### The minimum direct gap of GeSe (R3m) as a function of the thickness of a film with (11-20) faces

Calculations with HSE06@PBE in GPAW are used to find a thickness of a film with (11-20) faces for GeSe (R3m). At that setting, the minimum direct gap should equal 1.060 eV within 0.040 eV. The structures used here come from an earlier relaxation with PBEsol. Only the settings 3.9, 7.8, 11.7 and 15.7 Å can be computed. Values between them are not available.

The first setting is 15.7 Å. It gives 0.954 eV. The value from the first run is too low. That run used the outermost setting, so nothing lies further in that direction. We therefore turn to 11.7 Å, and obtain 1.066 eV. The result is close enough to 1.060 eV. The search is complete after two runs.